### BaZr3O6 (R32): mean nearest-neighbour distance as a function of pressure

Which pressure gives BaZr3O6 (R32) a mean nearest-neighbour distance of 2.098 Å? The tolerance is 0.001 Å. Runs with LDA in SIESTA settle this. Only the settings 0, 5, 10 and 15 GPa are available for runs.

The first run, at 0 GPa, gives 2.107 Å. The result up to now is too high. The relevant fact is that pressure usually brings the atoms closer together. This points toward 10 GPa. At 10 GPa the value is 2.087 Å.

By a linear estimate, the target lies near 4.5 GPa. The next run uses 5 GPa, which is nearest. It gives 2.097 Å. The target is met at 5 GPa. The value there is 2.097 Å. The search used three runs.